# Finding the pressure that gives Sn9Pb (C2) a chosen lattice parameter b

We want the pressure that brings the lattice parameter b of Sn9Pb (C2) to 8.399 Å. A deviation of up to 0.010 Å is accepted. The runs use PET-OMat-S, in UPET. Only a fixed set of settings is allowed: 0, 1, 2 and 4 GPa.

To begin, we take 0 GPa. This yields 8.513 Å.

The result so far is too high. Physics gives a guide here: pressure usually shortens the lattice parameters. Following it, we choose 1 GPa and obtain 8.450 Å.

From the last two runs, a linear estimate gives roughly 1.8 GPa. The closest setting we can use is 2 GPa. There the value is 8.395 Å.

This is within the tolerance, so the search ends.